### On the biaxial strain in its plane needed for a given mean nearest-neighbour distance in C (single layer)

Which biaxial strain in its plane gives C (single layer) a mean nearest-neighbour distance of 1.424 Å, within 0.004 Å, is determined here by calculations with rSCAN in GPAW. Runs could be performed at -3, -1.5, 0, +1.5 and +3 % and at no other settings.

To begin with, a run at 0 % gives 1.416 Å. The value so far was too low. Since stretching a crystal usually moves its atoms apart, the next run moved to +3 %, which gave 1.459 Å. Next comes +1.5 %, between 0 % and +3 %, whose results enclose the target. It gives 1.437 Å. In the end, none of the available settings is suitable. The target of 1.424 Å sits between the results of 0 % and +1.5 %, neither of which is close enough. The best available is 0 %, at 1.416 Å, while linear interpolation points to about +0.6 %.

For reference, the following table gathers every run described above in the sequence in which it was made.

| strain (%) | mean nearest-neighbour distance (Å) |
|---|---|
| 0 | 1.416 |
| 3 | 1.459 |
| 1.5 | 1.437 |